### Control of the minimum direct gap of SnPS3 (P2_1/c) through the biaxial strain in the (001) plane

This section determines the biaxial strain in the (001) plane at which SnPS3 (P2_1/c) has a minimum direct gap of 3.32 eV, to within 0.01 eV, using PBE0@PBE calculations in GPAW. The geometry of each crystal comes from a prior relaxation with PBE. I could run the calculations only at the following settings: -0.75, 0, +0.75 and +1.5 %.

At 0 %, the first calculation yielded 3.28 eV. The value was too low. Since one run alone does not indicate the direction, a second run followed at −0.75 %, giving 3.24 eV. From a straight line through the previous two runs, I estimated about +0.75 %. The nearest setting available was +0.75 %, where the value came out as 3.32 eV. With this value inside the tolerance, I ended the search, having made three runs.